We search among 12 magnesium-doped crystals for one with a maximum gap near the Fermi level of 1.7 eV. A difference of 0.1 eV is allowed. Each candidate is calculated in turn with PBE in VASP 6.6.1.

For each candidate, earlier calculations provide the distance to the site's neighbours. The following table collects them.

```
candidate   crystal structure                      defect  mean distance to neighbours (Å)
Zn2Al3GaO8               R-3m  Mg-doped, cell of 28 atoms                             1.97
ZnO                 rock salt  Mg-doped, cell of 32 atoms                             2.14
InGaZnO4                  R3m  Mg-doped, cell of 28 atoms                             2.01
Al2GaInN4                  Pm  Mg-doped, cell of 32 atoms                             2.10
Al2SbAs                   R3m  Mg-doped, cell of 28 atoms                             2.68
Cu2ZnSnS4                 I-4  Mg-doped, cell of 32 atoms                             2.46
AlGaIn2O6                  R3  Mg-doped, cell of 40 atoms                             2.11
Li2TaNbO6                  R3  Mg-doped, cell of 40 atoms                             2.13
NaLuO2               I4_1/amd  Mg-doped, cell of 32 atoms                             2.11
Cd4HgTe5                  R3m  Mg-doped, cell of 30 atoms                             2.82
Al3As2P                    Cm  Mg-doped, cell of 36 atoms                             2.55
ScAlGaN3                 P3m1  Mg-doped, cell of 24 atoms                             2.20
```

Earlier results hold a useful hint for magnesium-doped crystals. Those with a larger distance to the site's neighbours tend to have a smaller maximum gap near the Fermi level. So the distance to the site's neighbours guides the search.

First we calculate Mg-doped Al3As2P. Its maximum gap near the Fermi level is 1.5 eV. The result is too low. A crystal with a smaller distance to the site's neighbours should help. We choose Mg-doped Cu2ZnSnS4, at 2.46 Å, and get 0.6 eV. Against the rule of thumb, Mg-doped Cu2ZnSnS4 takes us away from the target. The distance to the site's neighbours is not the only factor. The search continues. To raise the result, Mg-doped ScAlGaN3 is chosen, whose distance to the site's neighbours is smaller (2.20 Å). Its value is 1.7 eV. That is close enough. Mg-doped ScAlGaN3 gives 1.7 eV, which matches the target of 1.7 eV.